Question: which of 8 crystals that contain caesium reaches an electronic permittivity of 5.48, within 0.10? I answer it one calculation at a time, with PBEsol in VASP.

The band gap of every candidate is already known from earlier calculations. I list them here.

```
candidate             structure  band gap (eV)
Cs2ClF                   P4/mbm          4.774
Cs3RbCl4                  Im-3m          4.959
CsInO2                 P6_3/mmc          2.099
CsCaF3         cubic perovskite          7.055
CsTiTlF6                   P3m1          4.105
Cs2NaLaBr4Cl2            I4/mmm          4.384
Cs2TiAg2Se4            P4_2/mcm          1.228
CsNa3F4                   Pm-3m          3.571
```

Previous results for crystals that contain caesium link band gap and electronic permittivity. Those with a larger band gap mostly have a lower electronic permittivity, and I choose on that basis.

First candidate: CsNa3F4. Result: 2.08.

That is below the target. Next is Cs2TiAg2Se4, with a smaller band gap of 1.228 eV. Result: 5.67.

Too high. Moving to a larger band gap, the next choice is CsInO2 (2.099 eV), which yields 4.68.

The search did not find the crystal. I expect its band gap to be between 1.228 eV and 2.099 eV, given the results so far and the rule that guided the search. No untried candidate lies in that window. The nearest was Cs2TiAg2Se4, at 5.67.